# Screening of crystals that contain molybdenum for a specified elastic constant C11

To find which of 13 crystals that contain molybdenum reaches an elastic constant C11 of 478.6 GPa to within 10.0 GPa, candidates were calculated in turn using PET-MAD-S 1.6 as implemented in UPET.

The table below lists the candidates together with their mean nearest-neighbour distance, taken from earlier calculations.

| candidate | structure | mean nearest-neighbour distance (Å) |
|---|---|---|
| Hf2MoN3 | P-3m1 | 2.2086 |
| Ti2MoN3 | P-3m1 | 2.1168 |
| Nb2Mo2P3C | P3m1 | 2.3941 |
| WMoSiC | P3m1 | 2.2896 |
| TaMo2CN2 | P-6m2 | 2.2002 |
| NaMoC3 | cubic perovskite | 2.2017 |
| TaWMoN3 | P3m1 | 2.1678 |
| Ta2MoN3 | P-6m2 | 2.2000 |
| W3Mo2N5 | P-6m2 | 2.1626 |
| VMoSe5 | I4mm | 2.3337 |
| Hf2Mo2C3 | R3m | 2.1850 |
| Nb2Mo3N5 | P-6m2 | 2.1956 |
| Al3Mo2 | I4/mmm | 2.5844 |

For crystals that contain molybdenum, earlier calculations indicate that the elastic constant C11 is mostly lower where the mean nearest-neighbour distance is larger. The search made use of this. The initial candidate, W3Mo2N5, has a calculated elastic constant C11 of 498.0 GPa. The result lies above the target, and the search moves to a larger mean nearest-neighbour distance. For Hf2Mo2C3 (2.1850 Å) the calculation yields 378.3 GPa. The result lies below the target, and the search moves to a smaller mean nearest-neighbour distance. For TaWMoN3 (2.1678 Å) the calculation yields 479.3 GPa. This crystal is therefore the one that was sought, and the search ended there.